### Electron affinity of AgGaS2 (I-42d) as a function of thickness of a film with (110) faces

For AgGaS2 (I-42d), the electron affinity is to be brought to 3.704 eV, within 0.020 eV, by choice of thickness of a film with (110) faces. Each run is a calculation with PBE0@PBE in GPAW. The geometries come from an earlier relaxation with r2SCAN. Runs can be carried out at 6, 8, 10 and 12 Å and at no other setting.

First run: 6 Å, result 3.392 eV. The first run lies at a limit of the range, and its result is too low. Only one direction is left. The run at 8 Å gives 3.590 eV. Right direction, too short a step. The next run, at 10 Å, gives 3.639 eV. The last step went the right way but not far enough, so the next run is at 12 Å, further on. It gives 3.708 eV. This meets the target 3.704 eV within the tolerance. The search ends, having taken four runs.